Target: an effective hole mass of 7.648 mₑ, with a tolerance of 0.030 mₑ. Candidates: 10 crystals that contain cadmium. Each is calculated in turn with revPBE in GPAW. Before these calculations, the structures were relaxed with PBE.

From earlier calculations, the band gap of each candidate is already known:

```
candidate           band gap (eV)
CdPbSeS (P3m1)              1.174
Mg3Zn2CdSe6 (P3m1)          1.340
Cd2SO4 (P2/c)               1.804
CdCo4HgO8 (F-43m)           0.584
Mg3Zn2CdTe6 (P3m1)          1.175
Cd3Sn3Se5S (P3m1)           0.623
LaYCdO4 (I4mm)              0.983
Zn2Cd2SeS3 (P3m1)           1.202
CdBi2S4 (I-42d)             1.046
Mg3Zn2CdS6 (P3m1)           2.026
```

We choose candidates with one rule in mind: in earlier results for crystals that contain cadmium, those with a larger band gap mostly had a smaller effective hole mass.

Candidate one: Zn2Cd2SeS3. Result: 0.345 mₑ. The result is below the target, which points to a crystal with a smaller band gap. For CdCo4HgO8, with a band gap of 0.584 eV, the value obtained is 7.643 mₑ. This is the crystal we were looking for, so the search ends here.